Which thickness of a film with (110) faces gives ZnO (zinc blende) the band gap we want?

For ZnO (zinc blende), which thickness of a film with (110) faces gives a band gap of 1.065 eV, within 0.010 eV? I find out by running LDA calculations in CP2K 2026.2. All calculations start from structures relaxed with another method, r2SCAN. Runs are available at 6.4, 8.1, 9.7 and 11.3 Å and at no other setting.

My first run, at 9.7 Å, gives 1.123 eV.

Too high, but from one point I do not know which way to move. A second run at 11.3 Å gives 1.059 eV.

Close enough: the search finishes here, after two runs in total.